### Finding the thickness of a film with (100) faces that gives AgInTe2 (P-42_1m) a chosen ionisation energy

For AgInTe2 (P-42_1m), the question is which thickness of a film with (100) faces gives an ionisation energy of 5.078 eV within 0.005 eV. It is answered with PBE calculations, run in VASP. Only the settings 3.7, 7.3, 11 and 14.7 Å are available for runs.

Starting at 3.7 Å, the calculation gives 5.006 eV. A result below the target from the first run, made at an extreme setting, leaves only one side of the range to explore. The search therefore moves to 11 Å, where the value is 5.095 eV.

Between 3.7 Å and 11 Å the value passes the target, so 7.3 Å is tried next and gives 5.076 eV. The result lies within the tolerance, and the search stops here.